Among 9 crystals that contain gallium, we look for a band gap of 0.802 eV, within 0.100 eV. The band gap of each candidate is calculated in turn, with r2SCAN+SOC in the unnamed code.

The following table gives the formation energy for each candidate, as obtained in earlier calculations.

```
candidate          formation energy (eV/atom)
GaCu3N (Pm-3m)                          0.301
GaAlAs2 (P3m1)                         −0.536
ScGa2Ru (Heusler)                      −0.568
NaGaSnS4 (I-4)                         −0.857
V3Ga2WC2 (P3m1)                        −0.460
GaCu2BSe4 (I-4)                        −0.368
GaRe3 (Pm-3n)                           0.266
GaAlN2 (P3m1)                          −1.136
GaAlP2 (P3m1)                          −0.627
```

Earlier results for crystals that contain gallium show that those with a higher formation energy mostly have a smaller band gap. We use this to guide the choice.

1. Our first calculation is for GaCu3N, with a result of 0.000 eV.
2. We fell short, so next comes GaRe3, whose formation energy of 0.266 eV/atom is lower. Its result is 0.000 eV.
3. To bring the result up, we pick a crystal with a lower formation energy, namely GaCu2BSe4 at −0.368 eV/atom. The calculation gives 1.260 eV.

After three runs, the search ends without a match. The results so far, together with the rule that guided the search, place the wanted crystal at a formation energy between −0.368 eV/atom and 0.266 eV/atom, but none of the untried candidates falls in that range. The closest result was that of GaCu2BSe4, at 1.260 eV.